## Finding the biaxial strain in the (001) plane that gives PtP2 (Pa-3) the wanted mean nearest-neighbour distance

The question here is what biaxial strain in the (001) plane brings the mean nearest-neighbour distance of PtP2 (Pa-3) to 2.245 Å, to within 0.002 Å. Calculations with PBEsol in CP2K 2026.2 answer it. The runs are limited to the following settings: -1.5, 0, +1.5 and +3 %.

Starting point +3 %, result 2.287 Å. Stretching a crystal usually moves its atoms apart. Given that the value is too high, 0 % is the sensible next setting, and it gives 2.264 Å. The last two runs, joined by a straight line, hit the target at roughly -2.5 %. -1.5 % is the nearest setting I can use, and it gives 2.245 Å. Good enough. The search ends here, after three runs in total.